### The minimum direct gap of Rb3Na2Br5 (I4/mmm) as a function of biaxial strain in the (001) plane

The task is to find the biaxial strain in the (001) plane at which Rb3Na2Br5 (I4/mmm) has a minimum direct gap of 3.68 eV, to within 0.01 eV. Calculations with PBE, run in the unnamed plane-wave code, are used for this. For this question, the available settings are 0, +1.5, +3 and +4.5 % only.

Starting at 0 %, the calculation gives 3.80 eV. An extreme setting was used first, and the value it produced is above the target. Because no setting lies further out, the search proceeds inward to +3 %, which gives 3.72 eV. A straight line through the last two points puts the target near +4.5 %. We run at +4.5 %, the nearest available setting, and obtain 3.68 eV. The result lies within the tolerance of the target value, and the search stops after three runs.